The question is which of 9 crystals that contain silicon has a degree of spin polarisation near the Fermi level of 44.6 %, within 3.0 %. We calculate the degree of spin polarisation near the Fermi level one candidate at a time with SCAN in VASP.

We already have the mean atomic mass for all candidates, as shown in the table.

```
candidate  structure  mean atomic mass (u)
V2CoNiSi2        R3m                  45.9
V2NiIrSi2        R3m                  68.2
VFe2Si       Heusler                  47.7
TiSi2       fluorite                  34.7
MnFe2Si      Heusler                  48.7
Hf2RuSiN4       Pmmm                  67.8
V2NiPtSi2        R3m                  68.6
CoSi       CsCl type                  43.5
Fe3Si          Fm-3m                  48.9
```

Earlier results for crystals that contain silicon show that a higher mean atomic mass mostly goes with a higher degree of spin polarisation near the Fermi level. We use that to guide the choice.

First up is MnFe2Si, with a degree of spin polarisation near the Fermi level of 99.9 %.

The result is above target, so a lower mean atomic mass is called for. TiSi2 has 34.7 u and comes out at 26.5 %.

We fell short, so the next pick has a higher mean atomic mass. That is CoSi, with 43.5 u, giving 43.1 %.

So this is the one, and the search ends here.